Suppose we need the volume per atom of SnPb3O4 (Pm) to be 19.76 Å³, within 0.06 Å³. Calculations with rev-vdW-DF2 in VASP tell us which biaxial strain in the (001) plane achieves this. Calculations are available only at the following settings: -2, -1, 0, +1 and +2 %.

We begin at 0 % and obtain 19.19 Å³.

The value so far is too low. Since stretching a crystal usually gives it more volume, the next setting to try is +2 %, which gives 19.76 Å³. This is close enough to 19.76 Å³ to end the search, which took two runs in total.